**Screening crystals of three elements for a target minimum direct gap**

Which of 14 crystals of three elements has a minimum direct gap of 1.5 eV, within 0.2 eV? We calculate the minimum direct gap for one candidate at a time with PBEsol+D3(BJ) in SIESTA 5.4.2.

Earlier calculations give the volume per atom of every candidate. The values are listed below.

| candidate | structure | volume per atom (Å³) |
|---|---|---|
| MgCdSe2 | P-4m2 | 26.91 |
| MgGeO3 | C2/c | 10.86 |
| Li8S3O | Pm-3m | 12.81 |
| Al3InO6 | R3 | 9.39 |
| Cd2HgTe3 | P3m1 | 32.67 |
| Ga2TeSe | R3m | 26.09 |
| Mg3ZnO4 | Pm-3m | 9.32 |
| KClO3 | P2_1/m | 15.98 |
| MgHgS2 | I-42d | 23.50 |
| LaOF | R-3m | 15.38 |
| BiSbO4 | C2/c | 12.79 |
| Al5SbAs4 | R3m | 23.87 |
| MgZn2O3 | P-3m1 | 9.38 |
| BaSi6N8 | Imm2 | 11.84 |

In earlier results for crystals of three elements, the volume per atom and the minimum direct gap mostly move in opposite directions. A larger volume per atom points to a smaller minimum direct gap. This guides the search.

The first candidate is MgZn2O3. Its minimum direct gap comes out as 2.1 eV. The result is above the target. Next is BiSbO4, whose volume per atom is larger, at 12.79 Å³. It gives 2.6 eV. The result for BiSbO4 does not follow the rule of thumb. So volume per atom does not explain everything. The search continues. Next, LaOF, picked for its larger volume per atom of 15.38 Å³ because the last value was too high. It returns 4.3 eV. The result for LaOF moved away from the target, against the rule of thumb. So volume per atom is not all that counts. The search goes on. Since the value lies above the target, we choose Cd2HgTe3, a crystal with a larger volume per atom (32.67 Å³). It returns 0.4 eV. The last two results give a linear estimate: a volume per atom of about 27.79 Å³. Of the candidates left, MgCdSe2 is closest, at 26.91 Å³. It gives 1.6 eV. This crystal is the match. The search took five runs.